I searched for the share of S replaced by O at which the refractive index of BeS (zinc blende) is 2.30, give or take 0.01, using PBEsol in VASP. Runs are possible at 0, 25, 75 and 100 % and at no setting in between.

First I tried 0 % and got 2.32. After the first result came back too high at an end of the range, the search could only go one way. 25 % was next in line and returned 2.30. That was close enough, so the search ended after two runs.